## Finding the biaxial strain in the (001) plane that gives YZr2Al3Ni3 (Imm2) a chosen mean nearest-neighbour distance

This search looks for the biaxial strain in the (001) plane that gives YZr2Al3Ni3 (Imm2) a mean nearest-neighbour distance of 2.5759 Å. The tolerance is 0.0030 Å. Each run uses PBE in VASP 6.6.1. Settings are fixed in advance. They are -2.4, -1.2, 0, +1.2 and +2.4 %, and runs are possible at these only.

At 0 %, the first calculation gives 2.6014 Å.
So far the result is too high. Since stretching a crystal usually moves its atoms apart, the search moves to −2.4 %. That run gives 2.5698 Å.
The runs at −2.4 % and 0 % lie on either side of the target. The setting −1.2 % lies between them. There the value is 2.5856 Å.
No setting meets the target. Its value, 2.5759 Å, falls between the results for −2.4 % and −1.2 %. These two settings are neighbours. Both miss by more than the tolerance. −2.4 % comes closest, with 2.5698 Å. Linear interpolation puts the target at about −1.9 %.

The runs above are summarized in the table below. They are listed in the sequence in which they were run.

| strain (%) | mean nearest-neighbour distance (Å) |
|---|---|
| 0 | 2.6014 |
| −2.4 | 2.5698 |
| −1.2 | 2.5856 |